Our target is a lattice parameter c of 12.62 Å for CaAl2SnO6 (R32), within 0.02 Å. We vary the pressure and calculate each setting with r2SCAN in VASP. We restrict the search to 0, 5, 10 and 15 GPa, since the setup allows runs at these settings only.

The first result is 12.78 Å, at 0 GPa. The current value is too high, and pressure usually shortens the lattice parameters. The next run therefore uses 5 GPa and returns 12.63 Å. The result matches 12.62 Å within the tolerance, and the search stops after two runs.